# Finding a match for a given minimum direct gap in crystals that contain nitrogen

Search among 10 crystals that contain nitrogen for a minimum direct gap of 1.4 eV, tolerance 0.1 eV. Method: r2SCAN in VASP, one candidate per run.

The table lists the known mean atomic mass of each candidate.

| candidate | mean atomic mass (u) |
|---|---|
| YSc2InN4 (C2/m) | 44 |
| AlGa2N3 (R3) | 35 |
| GaIn2N3 (I-4m2) | 57 |
| Al2GaN3 (P4/nmm) | 28 |
| YSc2GaN4 (P4/mmm) | 38 |
| Ba2NF (P-3m1) | 77 |
| ScGaIn2N4 (R3m) | 50 |
| ScAl2Ga3N6 (P-4m2) | 33 |
| KN3 (R-3m) | 20 |
| YSc5In2N8 (R3m) | 41 |

The choice follows a trend seen in earlier results. For crystals that contain nitrogen, those with a higher mean atomic mass mostly have a smaller minimum direct gap.

First candidate: Al2GaN3. Its minimum direct gap is 3.1 eV.

Above target. Next candidate: ScGaIn2N4, whose mean atomic mass is higher at 50 u. Result: 1.7 eV.

A straight line through the last two results puts the target at a mean atomic mass of about 55 u. Of those left, GaIn2N3 comes nearest (57 u). It gives 0.3 eV.

The search ends here without a match. The expected mean atomic mass lies between 50 u and 57 u. This follows from the data collected and the rule used to pick candidates. The untried candidates all lie outside this range. ScGaIn2N4 came closest, with 1.7 eV.